Using VASP with PBE+D3(BJ), runs at several settings were made to find the strain along [010] under uniaxial stress at which the minimum direct gap of InBrO (Pmmn) is 2.14 eV, within 0.01 eV. Only the settings 0, +1.5, +3 and +4.5 % were available for the runs.

A first run was made at +3 % and gave 2.08 eV. The result is below the target, but with only one run it is not clear in which direction to change the setting, so I ran a second calculation at +1.5 %, giving 2.14 eV. As this falls within the allowed deviation from 2.14 eV, the search stopped here, having taken two runs in total.